The question here is which biaxial strain in the (100) plane gives NiCu (P4/mmm) a volume per atom of 11.512 Å³, within 0.030 Å³. I calculated it with PBE in Quantum ESPRESSO 7.5. I have 0, +1.5, +3 and +4.5 % to choose from when setting up runs, and nothing in between.

The first run, at 0 %, gives 11.305 Å³. The result so far is too low. Since stretching a crystal usually gives it more volume, I moved to +1.5 %, which gives 11.511 Å³. The target of 11.512 Å³ is met within the tolerance, and the search stops.